Finding the pressure that gives Ca2ScNbO6 (P4/mmm) a chosen lattice parameter a

The lattice parameter a of Ca2ScNbO6 (P4/mmm) is to reach 3.951 Å within 0.002 Å. The pressure needed is found by calculations with PBEsol in GPAW. The available settings are limited to 0, 1.5, 3 and 4.5 GPa.

Starting at 0 GPa, the result is 3.982 Å. As pressure usually shortens the lattice parameters, a value that is too high points to 3 GPa. That run gives 3.961 Å. The last two runs, joined by a straight line, put the target near 4.4 GPa. At 4.5 GPa, the closest setting available: 3.950 Å. That matches 3.951 Å within tolerance, and the search stops here, after three runs.